Using VASP with HSE06, we search for the biaxial strain in the (001) plane at which the band gap of PtS (P4_2/mmc) equals 1.59 eV to within 0.01 eV. The crystal structures used here had been relaxed beforehand with PBEsol. For this question, results are available only for -3, -2, -1 and 0 %.

A first run at -3 % gives a value of 1.43 eV. Since the first run sat at an extreme setting and gave too low a value, only one direction is left to search. The next run used -1 %. It gave 1.58 eV. The result is within the tolerance of the target value, so no further runs are needed. In total the search took two runs.